**Target minimum optical phonon frequency of RuP2 (Pnnm): scan over strain along [100] under uniaxial stress**

Calculations with r2SCAN in VASP were used to find the strain along [100] under uniaxial stress giving RuP2 (Pnnm) a minimum optical phonon frequency of 189.2 cm⁻¹, within 0.4 cm⁻¹. Runs were possible only at the following settings: 0, +1, +2 and +3 %.

A first run at 0 % gave 197.9 cm⁻¹. After the first run at an extreme setting gave a value that was too high, the search was limited to settings on one side. The result for +1 % was 195.6 cm⁻¹. A linear estimate from the last two runs put the target at about +3.8 %. The run was made at +3 %, the nearest available, and gave 189.5 cm⁻¹. The result fell within the tolerance, and no further runs were needed.